Goal: find, among 14 crystals of space group Cm, a crystal whose effective hole mass is within 0.06 mₑ of 1.72 mₑ. The effective hole mass of each candidate is calculated separately with LDA in SIESTA. The table below lists the minimum direct gap of every candidate, taken from earlier calculations.

```json
[
  {"candidate": "Rb3TaNb2O9", "minimum direct gap (eV)": 2.192},
  {"candidate": "ZnCd3Se4", "minimum direct gap (eV)": 0.652},
  {"candidate": "Al4SbAsP2", "minimum direct gap (eV)": 0.830},
  {"candidate": "CdZnS2", "minimum direct gap (eV)": 1.567},
  {"candidate": "Cd4TeS3", "minimum direct gap (eV)": 0.424},
  {"candidate": "CaMg2CdS4", "minimum direct gap (eV)": 2.658},
  {"candidate": "ZnCd3Te4", "minimum direct gap (eV)": 0.773},
  {"candidate": "Zn3Cd3Te5S", "minimum direct gap (eV)": 0.669},
  {"candidate": "Ga3In3Se4S2", "minimum direct gap (eV)": 0.511},
  {"candidate": "Mg2ZnCdS4", "minimum direct gap (eV)": 2.222},
  {"candidate": "Al2PN", "minimum direct gap (eV)": 0.644},
  {"candidate": "Ga5InN6", "minimum direct gap (eV)": 1.448},
  {"candidate": "ZnHgS2", "minimum direct gap (eV)": 0.591},
  {"candidate": "GaInSeS", "minimum direct gap (eV)": 1.255}
]
```

Among crystals of space group Cm, a larger minimum direct gap has mostly gone with a larger effective hole mass in earlier results, and the search uses this as a guide. Candidate 1, GaInSeS, yields 0.29 mₑ. Below target, so the search moves to CaMg2CdS4, with a larger minimum direct gap (2.658 eV), and obtains 1.72 mₑ. This value matches the target of 1.72 mₑ within the tolerance, so the search ends with this crystal.